Effect of pressure on the lattice parameter a of Ti2TaCu3 (P3m1)

At which pressure does the lattice parameter a of Ti2TaCu3 (P3m1) reach 2.742 Å, within 0.006 Å? Calculations with PET-MAD-S 1.6 in UPET answer this. Values are available at 0, 5, 10 and 15 GPa. Other settings have no entries.

First run: at 0 GPa, 2.794 Å.

Because pressure usually shortens the lattice parameters, a value that is too high calls for a move to 5 GPa. The run with 5 GPa gives 2.739 Å.

This matches the target of 2.742 Å within the tolerance. The search stops after two runs.

Interpolating between the runs gives about 4.73 GPa for exactly 2.742 Å.